Which of 13 crystals that contain selenium has a minimum direct gap of 1.227 eV, to within 0.060 eV? We calculate the minimum direct gap for one candidate at a time, using r2SCAN+D3(BJ) in VASP. Before these calculations, the structures were relaxed with PBE+D3(BJ), a different method. The table below gives the mean atomic mass of each candidate, which is known in advance.

| candidate | mean atomic mass (u) |
|---|---|
| AlGaIn2Te2Se2 (Pm) | 92.44 |
| Bi4Se3S3 (C2/m) | 116.90 |
| SbSeI (Pnma) | 109.21 |
| Sn2SeS3 (Pmn2_1) | 68.76 |
| Sn2SeS3 (P2_1/m) | 68.76 |
| AlGaIn4Se3S3 (Cm) | 74.09 |
| SnSe2 (CdI2 type) | 92.22 |
| Ga3Te2Se (Cm) | 90.56 |
| In4TeSeS2 (P3m1) | 91.25 |
| Bi2Sb2Se3S3 (R3m) | 99.46 |
| Al4Se3S (P3m1) | 47.11 |
| Sb6Te6Se2S (Cm) | 112.41 |
| ZnSe (zinc blende) | 72.18 |

Earlier results for crystals that contain selenium show that mean atomic mass and minimum direct gap mostly move in opposite directions, so that a higher mean atomic mass tends to go with a smaller value of minimum direct gap. We use this to guide the choice among the candidates.

The search opens with ZnSe, whose minimum direct gap is 1.907 eV. Since the result is too high, we choose SnSe2, whose mean atomic mass of 92.22 u is higher. The calculation gives 1.204 eV. This is the crystal we were looking for, and it took two runs to find it.